This section looks among 13 crystals that contain molybdenum for one whose minimum direct gap lies within 0.07 eV of 1.67 eV. Each candidate was calculated in turn with r2SCAN+D3(BJ) in the unnamed plane-wave code.

Earlier calculations provide the following values of the formation energy for the candidates.

| candidate | structure | formation energy (eV/atom) |
|---|---|---|
| Mo2Te3Se | P3m1 | -0.39 |
| NbReMoS6 | Cm | -1.07 |
| Mo3TeSeS4 | Cm | -0.88 |
| MgMoN2 | P6_3/mmc | -1.13 |
| WMoS4 | P-3m1 | -1.03 |
| WMoTe2Se2 | P3m1 | -0.41 |
| Ba3MoO6 | C2/m | -2.83 |
| Mo2SeS3 | P3m1 | -0.98 |
| W2Mo3Se7S3 | Cm | -0.80 |
| Sr2ZnMoO6 | I4/m | -2.63 |
| WMoSeS3 | Pm | -0.95 |
| WMoS4 | P-6m2 | -1.03 |
| WMoSe3S | Pmn2_1 | -0.77 |

Among crystals that contain molybdenum, a higher formation energy has mostly gone with a smaller minimum direct gap in earlier results. This guided the choice of candidates.

A first calculation for Mo2Te3Se gave 0.85 eV.

As the result was below the target, the next candidate needed a lower formation energy. MgMoN2, with -1.13 eV/atom, gave 1.79 eV.

This is too high, so I turned to a crystal with a higher formation energy: WMoSeS3, whose formation energy is -0.95 eV/atom. It gave 1.64 eV.

Its value matches the target of 1.67 eV within the tolerance, so this is the crystal I was looking for.